# Search over pressure for a target density in NaPTeSe (P3m1)

The question addressed here is what pressure gives NaPTeSe (P3m1) a density of 3.829 g/cm³, within 0.020 g/cm³. It is answered by a sequence of PBEsol calculations in GPAW. Calculations are available only at the following settings: 0, 1.5, 3 and 4.5 GPa.

At 0 GPa, the initial calculation yields 3.502 g/cm³. So far the result is too low. It is known that pressure raises the density. The search therefore moves to 3 GPa, which yields 3.819 g/cm³. The result is within the tolerance, so no further run is needed. In total, two runs were made.